At what thickness of a film with (010) faces is the mean nearest-neighbour distance of Ga2InN3 (Imm2) equal to 1.9672 Å, within 0.0020 Å? MACE-MPA-0 calculations in MACE give the answer. Calculations can be done at 5, 10, 15 and 20 Å and at no other setting.

The search starts at 20 Å, with a result of 1.9740 Å.

Starting at the extreme setting left a value that is too high. Every remaining setting lies on one side. The next run uses 10 Å and gives 1.9549 Å.

With the target between 10 Å and 20 Å, 15 Å is tried next. It gives 1.9679 Å.

Close enough to the target. Search finished after three runs.